### Finding a crystal of the desired ionisation energy among films with (001) faces

In this section, 12 films with (001) faces were searched for one with an ionisation energy of 9.07 eV to within 0.20 eV. The runs were made one after another with HSE06 in VASP 6.6.1.

The band gap of each candidate was known from earlier calculations and is listed in the following table.

\begin{tabular}{lrrr}
\hline
candidate & crystal structure & film & band gap (eV) \\
\hline
LiInSi2O6(001) & C2/c & 5.1 Å & 2.93 \\
ScVO4(001) & I4\_1/a & 13.2 Å & 4.10 \\
SiO2(001) & rutile & 9.4 Å & 4.52 \\
AlSiP3(001) & Pnma & 9.1 Å & 0.83 \\
Ta2ZnO6(001) & P4\_2/mnm & 9.2 Å & 4.60 \\
Li9BiSb2(001) & Immm & 13.9 Å & 1.35 \\
Sr5TeSe4(001) & I4/m & 12.6 Å & 3.03 \\
Ca2PN3(001) & Cmce & 5.6 Å & 3.16 \\
TlCl(001) & rock salt & 19.0 Å & 3.69 \\
LaAs2(001) & P2\_1/c & 20.3 Å & 0.61 \\
CuWO4(001) & P2/c & 10.0 Å & 2.98 \\
AgPbAsS3(001) & P2\_1/c & 10.8 Å & 2.44 \\
\hline
\end{tabular}

Previous results had indicated that, among films with (001) faces, a larger band gap usually meant a higher ionisation energy, and candidates were chosen with this in view.

1. Starting with LaAs2(001), the calculation gave 3.81 eV.
2. Too low a value led to ScVO4(001), whose band gap of 4.10 eV was larger. The calculation gave 8.94 eV.

This result met the target of 9.07 eV within the tolerance, so the crystal sought had been identified after two runs.